We search 12 titanium vacancies for a defect formation energy of 4.76 eV, within 0.40 eV, running MACE-MPA-0 in MACE on a single candidate at each step.

The following table lists the outward shift of the neighbours for each candidate, taken from earlier calculations.

| candidate | crystal structure | defect | mean outward shift of neighbours (Å) |
|---|---|---|---|
| Ti4Al2WC3 | R3m | Ti vacancy (site 4 of 4), cell of 39 atoms | 0.1 |
| Ti2NbN3 | C2/m | Ti vacancy (site 1 of 2), cell of 23 atoms | 0.1 |
| SrTi2PbO6 | Pmm2 | Ti vacancy, cell of 29 atoms | 0.3 |
| Ti4Mo4C5 | Cm | Ti vacancy (site 1 of 3), cell of 25 atoms | 0.0 |
| TiTaNbC3 | P2/m | Ti vacancy, cell of 23 atoms | 0.1 |
| HfTiC2 | P4/mmm | Ti vacancy, cell of 31 atoms | 0.1 |
| Zr3Hf2TiN6 | P3m1 | Ti vacancy, cell of 47 atoms | 0.1 |
| HfTi3Ni4Si4 | P-43m | Ti vacancy, cell of 23 atoms | 0.0 |
| ZrTiSi2 | Pmc2_1 | Ti vacancy, cell of 31 atoms | 0.0 |
| HfTi2GeO8 | Pmmm | Ti vacancy (site 2 of 2), cell of 35 atoms | 0.2 |
| TiNiSi4 | R-3m | Ti vacancy, cell of 23 atoms | -0.1 |
| TiAlNi2 | Heusler | Ti vacancy, cell of 31 atoms | 0.0 |

The search draws on earlier results for titanium vacancies, which show that a larger outward shift of the neighbours mostly comes with a higher defect formation energy.

We start with the Ti vacancy in TiAlNi2, which gives 2.51 eV. Since the value is too low, the next choice is the Ti vacancy in Ti4Al2WC3, with a larger outward shift of the neighbours of 0.1 Å. The calculation returns 4.60 eV. This crystal matches the target of 4.76 eV, so no further candidate is needed.